### Search over share of F replaced by Br for a chosen Debye temperature of RbF (rock salt)

I want the share of F replaced by Br that brings the Debye temperature of RbF (rock salt) to 158.95 K, within 5.00 K, and I find it through PET-OMAD-S calculations in UPET. In this workflow I am limited to the settings 0, 25, 75 and 100 %.

Starting at 0 %, I get 230.32 K. Because the first run, at the end of the range, gave a value that was too high, I could only move in one direction. I chose 25 % and obtained 196.30 K. The straight line through the last two results crosses the target at about 52 %. At the nearest setting, 75 %, I get 156.03 K. This result is close enough to the target of 158.95 K, and I end the search after three runs.

The table below lists every run described above, in the order I made them.

<table>
<tr><th>share replaced (%)</th><th>elastic Debye temperature (K)</th></tr>
<tr><td>0</td><td>230.32</td></tr>
<tr><td>25</td><td>196.30</td></tr>
<tr><td>75</td><td>156.03</td></tr>
</table>